# Search for the biaxial strain in the (111) plane that gives ZnO (zinc blende) a target band gap

Target: a band gap of 1.11 eV for ZnO (zinc blende), within 0.01 eV, reached by adjusting the biaxial strain in the (111) plane. Each run is an rSCAN calculation in GPAW. A separate PBEsol relaxation preceded these calculations. No settings other than 0, +1, +2 and +3 % are available for runs.

The first run is made at 0 %. Result: 1.15 eV.

The result from the first run, made at one end of the settings, is too high. The search is thus confined to one side, and +1 % follows. The value obtained is 1.11 eV. This is close enough to the target. The search was completed in two runs.